We have 8 crystals of the WC type that contain nitrogen. We want one with a lattice parameter c of 2.92 Å, give or take 0.01 Å. Each candidate is calculated in turn, using r2SCAN+rVV10 in VASP. The mean atomic mass needs no new calculation. Here are the known values for all candidates.

| candidate | mean atomic mass (u) |
|---|---|
| MoN | 55 |
| BN | 12 |
| NbN | 53 |
| TaN | 97 |
| YN | 51 |
| InN | 64 |
| VN | 32 |
| WN | 99 |

In earlier results for crystals of the WC type that contain nitrogen, mean atomic mass and lattice parameter c mostly rise together. So we pick candidates by their mean atomic mass. Candidate one is VN, with a result of 2.64 Å. Since the value is too low, a crystal with a higher mean atomic mass is chosen next. This is MoN, with 55 u, and it gives 2.84 Å. A linear estimate gives a mean atomic mass of about 64 u. We choose InN, whose mean atomic mass of 64 u is the closest remaining. The calculation gives 2.92 Å. So this is the crystal that matches the target of 2.92 Å. The search ends.